Matching a target density in La2SeO2 (P-3m1) by varying the biaxial strain in the (0001) plane

For La2SeO2 (P-3m1), a density of 6.202 g/cm³ is wanted, within 0.020 g/cm³. The biaxial strain in the (0001) plane that gives it is found from PET-OMat-S calculations in UPET. The runs are limited to -3, -2, -1 and 0 %.

The search is started at 0 %. The result is 6.174 g/cm³. -1 % is chosen next. The reason is that the current value is too low and stretching a crystal usually lowers its density. The run at -1 % gives 6.250 g/cm³. Between -1 % and 0 %, no further settings are available. The target of 6.202 g/cm³ falls between their results, but neither is within the tolerance. The closer value, 6.174 g/cm³, is given by 0 %. By a straight line between the two results, the target would be reached at about -0.4 %.